### Setting the maximum zone-centre phonon frequency without LO shift of ScFeBi2O6 (R3): a search over biaxial strain in the (0001) plane

At which biaxial strain in the (0001) plane does the maximum zone-centre phonon frequency without LO shift of ScFeBi2O6 (R3) reach 623 cm⁻¹, within 1 cm⁻¹? This is answered with PET-OMat-S calculations in UPET 0.3.1. Runs are available only at 0, +0.75, +1.5 and +2.25 %.

At 0 % the result is 633 cm⁻¹.

Run one sat at the edge of the available settings and came out too high. With one side left to search, +0.75 % is next. Result: 623 cm⁻¹. This meets the target of 623 cm⁻¹ within tolerance, so no further runs are needed.